## Finding the share of Se replaced by S that gives YCuSeO (P4/nmm) a chosen lattice parameter a

The aim is to find the share of Se replaced by S that brings the lattice parameter a of YCuSeO (P4/nmm) to 3.8481 Å within 0.0030 Å. We calculate this with HSE06 in the unnamed code. We compute this quantity only at 0, 25, 50, 75 and 100 %.

A first calculation at 0 % gives 3.8749 Å. Because the first run sits at an extreme setting and its value exceeds the target, every remaining candidate lies on one side. The next run uses 50 % and yields 3.8483 Å. This result lies within the tolerance, and the search ends.